**Which of the crystals that contain boron has the wanted density**

This search goes through 11 crystals that contain boron to find a density of 5.47 g/cm³, within 0.20 g/cm³. We calculate the density with PBE in the unnamed code for one crystal at a time. The following table shows the mean atomic mass, known in advance for every candidate.

```
candidate	mean atomic mass (u)
TiB6 (F-43m)	16.10
B3C2Br (P4mm)	22.73
Zr4B (Im-3m)	75.14
B5P (C2/m)	14.17
BaBCl3 (P-4m2)	50.90
Si4BN3 (P3m1)	20.65
Be2B3 (P-3m1)	10.09
AlB2As3 (P6_3mc)	45.56
MgB2H8 (P4_2nm)	4.91
MgB2 (P6/mmm)	15.31
HfAlB4 (P6/mmm)	41.45
```

Among crystals that contain boron, a higher mean atomic mass mostly goes with a higher density, as earlier results show. The search uses this to choose its candidates.

We begin with MgB2H8 and obtain 0.93 g/cm³. This is too low, so the next candidate has a higher mean atomic mass: BaBCl3, with 50.90 u. It gives 2.09 g/cm³. A higher mean atomic mass should raise the value, so we try Zr4B (75.14 u) and find 6.06 g/cm³. The search ends here without a match. The results so far, together with the rule that guides the search, place the wanted crystal at a mean atomic mass between 50.90 u and 75.14 u, but none of the untried candidates falls in that range. The closest result is that of Zr4B, at 6.06 g/cm³.